To find the pressure that gives Cr2AsP (P-6m2) a volume per atom of 14.30 Å³ within 0.04 Å³, I ran PBE calculations in VASP 6.6.1. Settings other than 0, 1.5, 3, 4.5 and 6 GPa cannot be run.

Run one, at 0 GPa: 14.93 Å³.

The value so far is too high. Since pressure lowers the volume per atom, the next run was 3 GPa, which gave 14.51 Å³.

A straight line through the last two runs reaches the target at about 4.5 GPa. The nearest available setting is 4.5 GPa, which gives 14.31 Å³.

That is close enough to 14.30 Å³, so no further runs are needed.